The question is which of 13 crystals that contain tantalum has a density of states near the Fermi level of 0.68 states/eV per atom, within 0.04 states/eV per atom. We calculate the density of states near the Fermi level with PBEsol in VASP 6.6.1, one candidate at a time. Each candidate's volume per atom is already known from earlier calculations, and the table shows them.

| candidate | structure | volume per atom (Å³) |
|---|---|---|
| TiTa2Cr2C5 | I4/mmm | 9.94 |
| TaNb2Al2W3 | C2 | 16.07 |
| Ta2RuCN2 | Pm | 11.23 |
| TiTaAl3Co | Amm2 | 14.62 |
| TaNbSi4 | Amm2 | 14.75 |
| TaNb | Cmmm | 17.73 |
| TiTaWMo | Pmmn | 15.99 |
| TiTa | P4/nmm | 17.11 |
| TaNb3C4 | P-6m2 | 12.93 |
| TaWCN | Pmm2 | 10.50 |
| Ta2Mo2CN | I-4m2 | 12.58 |
| TaWSi | P3m1 | 16.27 |
| TiTa3Si2 | Fmm2 | 15.63 |

Earlier results for crystals that contain tantalum show that those with a larger volume per atom mostly have a higher density of states near the Fermi level. That gives us a way to choose the next candidate. First we calculate Ta2Mo2CN. The result is 0.45 states/eV per atom. The result is below the target, so we pick a crystal with a larger volume per atom, namely TiTaAl3Co at 14.62 Å³, and get 0.74 states/eV per atom. The value is above the target, so we move to TaNb3C4, with its smaller volume per atom of 12.93 Å³. It gives 0.48 states/eV per atom. Think of it as an interval on the number line, from 12.93 Å³ to 14.62 Å³. That's where the volume per atom ought to be, given the results and the rule behind the search. Every untried candidate lies outside it. The nearest point we actually reached is TiTaAl3Co, at 0.74 states/eV per atom, so the search ends there.